Which crystal should we pick? The candidates are 12 crystals that contain mercury. The goal is a longitudinal speed of sound of 3.136 km/s, within 0.050 km/s. We compute the longitudinal speed of sound of each candidate separately, with WC in SIESTA.

Each candidate's mean nearest-neighbour distance is known from earlier calculations. The table lists them.

```
candidate,structure,mean nearest-neighbour distance (Å)
Hg2SeS,R-3m,2.766
Na4HgSb2,R-3m,2.962
HgTe,rock salt,2.978
Cd3HgSe4,P-43m,2.646
Hg4TeSe3,Cmmm,2.872
HgPb2Te3,P-3m1,3.127
HgCdSe2,P-4m2,2.663
MgHgS2,P-4m2,2.491
In2HgTe4,I-42m,2.834
Hg4Te3S,P-43m,2.653
Na4HgAs2,R-3m,2.778
Cu2HgSiSe4,I-42m,2.390
```

For crystals that contain mercury, past results show a trend. When the mean nearest-neighbour distance is larger, the longitudinal speed of sound is mostly lower. We let this guide the search. First up: In2HgTe4. We get a longitudinal speed of sound of 2.867 km/s. With the result below the target, the search moved to HgCdSe2, whose mean nearest-neighbour distance is smaller at 2.663 Å, and obtained 3.207 km/s. Above the target, so the next candidate should have a larger mean nearest-neighbour distance. Hg2SeS, at 2.766 Å, gives 3.535 km/s. With Hg2SeS, we got further from the target, not closer. The rule of thumb failed here. Other factors matter besides the mean nearest-neighbour distance. The search continues. Since the value exceeds the target, the next candidate should have a larger mean nearest-neighbour distance. This is Na4HgAs2, at 2.778 Å, which yields 3.165 km/s. That is our crystal. In total we made four runs.